Among 10 films that contain chlorine, I searched for one with a surface energy within 0.02 J/m² of 0.25 J/m², calculating the candidates one at a time with MACE-MPA-0+D3(BJ) in MACE.

For each candidate, the mean nearest-neighbour distance is already known from earlier calculations. I collect these values in the following table.

| candidate | crystal structure | film | mean nearest-neighbour distance (Å) |
|---|---|---|---|
| AgCl(001) | rock salt | 11.2 Å | 2.760 |
| CsLi2Cl3(110) | Cmcm | 14.6 Å | 2.507 |
| Bi4PClO4(010) | C2/m | 7.7 Å | 2.294 |
| CsTlICl(110) | P4mm | 17.1 Å | 3.191 |
| CdBiS2Cl(001) | Pnma | 12.5 Å | 2.595 |
| CsICl2(10-10) | R-3m | 7.2 Å | 2.806 |
| CaCl2(010) | Pnnm | 16.0 Å | 2.701 |
| Zn2NCl(010) | Pna2_1 | 10.9 Å | 2.002 |
| K3Na2Cl5(010) | Immm | 12.1 Å | 2.944 |
| CsNiCl3(11-20) | P6_3/mmc | 10.6 Å | 2.599 |

I relied on a trend seen in earlier results for films that contain chlorine: where the mean nearest-neighbour distance is larger, the surface energy mostly falls.

The first candidate is CdBiS2Cl(001), and its surface energy comes out as 0.58 J/m². The result lies above the target, so the next candidate was K3Na2Cl5(010), with a larger mean nearest-neighbour distance of 2.944 Å. Its result is 0.24 J/m². This crystal is the one I was looking for.